Which of these 11 point defects in crystals that contain aluminium has a maximum gap near the Fermi level of 0.8 eV, within 0.1 eV? To find out, I calculate the maximum gap near the Fermi level for one candidate at a time with PBEsol in VASP 6.6.1. Earlier calculations give the change in volume per atom for every candidate, as follows:

```
candidate   crystal structure                                                                defect  change in volume (%)
Al2Ga3InN6               P3m1                                             C-doped, cell of 36 atoms                  0.26
KAlSiO4                  P6_3                                            Sb-doped, cell of 42 atoms                  2.97
Al4GaB3P8                  Cm                                                              12.5% Si                  0.29
AlCuO2                   R-3m  Ge-doped, +0.8% biaxial strain in the (0001) plane, cell of 28 atoms                  1.62
AlGaAg2Se4                I-4                                            Cd-doped, cell of 32 atoms                  1.25
Al3InSb4                P-43m                                                              6.25% Ge                 -1.43
InAlN2                    R3m                                            Sn-doped, cell of 28 atoms                  0.53
Al2O3                    C2/m                                                              8.33% Si                  1.03
InAlSb2                 P-4m2                      25% Cd, −2.25% biaxial strain in the (001) plane                  0.27
YSc2AlN4                   C2                                                                25% Ge                  0.01
Sc4AlN5                  I4/m                                             O-doped, cell of 30 atoms                 -0.33
```

In earlier results for point defects in crystals that contain aluminium, the ones with a larger change in volume per atom were mostly also the ones with a larger maximum gap near the Fermi level, and that guided the order of the search.

1. Starting with YSc2AlN4 with 25% Ge, the result was 0.2 eV.
2. The value is too low, so the next choice was Sn-doped InAlN2, whose change in volume per atom is larger at 0.53 %. It came out at 0.8 eV.

That matches the target of 0.8 eV within the tolerance, so this is the crystal I was looking for. It took two runs to find it.